## The elastic constant C33 of crystals that contain tungsten and the choice of a crystal

The task is to find which of 10 crystals that contain tungsten has an elastic constant C33 of 52.4 GPa, within 0.2 GPa. The elastic constant C33 is calculated with rev-vdW-DF2 in VASP, one candidate at a time.

Earlier calculations give the mean nearest-neighbour distance of every candidate. These values are collected in the following table.

<table>
<tr><th>candidate</th><th>mean nearest-neighbour distance (Å)</th></tr>
<tr><td>CrWSe4 (P-6m2)</td><td>2.489</td></tr>
<tr><td>WMoSe2S2 (P3m1)</td><td>2.459</td></tr>
<tr><td>WMoO4 (P-6m2)</td><td>2.044</td></tr>
<tr><td>WS2 (P6_3/mmc)</td><td>2.416</td></tr>
<tr><td>WTe2 (P6_3/mmc)</td><td>2.737</td></tr>
<tr><td>WMoTe4 (P-6m2)</td><td>2.734</td></tr>
<tr><td>WSe2 (P6_3/mmc)</td><td>2.546</td></tr>
<tr><td>ReWTe4 (P-6m2)</td><td>2.721</td></tr>
<tr><td>W3MoTe3Se5 (P3m1)</td><td>2.611</td></tr>
<tr><td>WSe2 (R3m)</td><td>2.546</td></tr>
</table>

In earlier results for crystals that contain tungsten, the crystals whose mean nearest-neighbour distance is larger mostly have an elastic constant C33 that is lower. This trend guides the choice.

The first candidate is WSe2 (R3m), whose elastic constant C33 comes out as 44.6 GPa. Since the value is too low, the next candidate is WMoO4, with a smaller mean nearest-neighbour distance of 2.044 Å. Its result is 54.2 GPa. This is too high, so the next candidate should have a larger mean nearest-neighbour distance: WS2, with a mean nearest-neighbour distance of 2.416 Å. It gives 52.3 GPa. Since the result is within the tolerance, the search has found its crystal.